### Ti2NbWO8 (Immm): finding the strain along [100] under uniaxial stress that gives the wanted density

We want the density of Ti2NbWO8 (Immm) to be 6.271 g/cm³, give or take 0.006 g/cm³. The setting we change is the strain along [100] under uniaxial stress. Each run is a vdW-DF-cx calculation in SIESTA. Keep the available settings in mind. They are 0, +1.5, +3 and +4.5 %, and nothing in between.

First run: at 0 %, we get 6.315 g/cm³. The last value was too high. Since stretching a crystal usually lowers its density, the right move is toward +3 %. The result there is 6.252 g/cm³. A straight line through the last two runs reaches the target at about +2.1 %. The nearest available setting is +1.5 %. It gives 6.283 g/cm³. Neither +1.5 % nor +3 % gives a result within the tolerance. These two settings sit next to each other, and 6.271 g/cm³ lies between what they give. So there is no setting left to try. The nearest result comes from +1.5 %: 6.283 g/cm³. Joining the two results with a straight line gives about +2.1 % for the target.

Below is a list of every run just described, kept in the order they were carried out.

```
strain (%)  density (g/cm³)
0                     6.315
3                     6.252
1.5                   6.283
```